**Finding the share of Bi replaced by Sb that gives CdSnBi2 (I-42d) the wanted mean nearest-neighbour distance**

The aim is to locate the share of Bi replaced by Sb for which CdSnBi2 (I-42d) has a mean nearest-neighbour distance of 2.9138 Å, accurate to 0.0040 Å, and VASP 6.6.1 calculations at the r2SCAN level serve this purpose. It should be kept in mind that the available settings are limited to 0, 25, 50, 75 and 100 %.

The search begins at 100 %, where the result is 2.8297 Å. A value that is too low at the very end of the range leaves only the settings on one side to be tried, and the search accordingly moved to 75 %, where the result was 2.8346 Å. Since the change so far is in the right sense but too small, the calculation is repeated further along at 50 % and yields 2.8516 Å. Continuing in the same direction, the next run at 0 % returns 2.9123 Å. The result is therefore close enough to the target, and the search concluded after four runs.